### Finding the share of Sr replaced by Ba that gives SrCa5 (C2/m) a chosen volume per atom

Using r2SCAN in the unnamed code, we look for the share of Sr replaced by Ba at which SrCa5 (C2/m) reaches a volume per atom of 45.19 Å³, allowing a deviation of 0.06 Å³. It is worth keeping in mind that the runs are limited to a fixed set of settings, namely 0, 33.3, 66.7 and 100 %.

Our first run is at 100 %. It gives 46.40 Å³. Since the first run, made at the end of the range, gave a value that was too high, every setting that could lower it lies on the same side. We take 66.7 % next and find 46.00 Å³. The direction is right, but the target has not been reached. The next run, at 33.3 %, yields 45.58 Å³. A linear estimate based on the last two runs places the target at roughly 2 %. At 0 %, the closest setting we can use, the result is 45.16 Å³. This is within the tolerance of the target, so the search ends here.

The table below lists every run described above, in the order in which it was made.

| share replaced (%) | volume per atom (Å³) |
|---|---|
| 100 | 46.40 |
| 66.7 | 46.00 |
| 33.3 | 45.58 |
| 0 | 45.16 |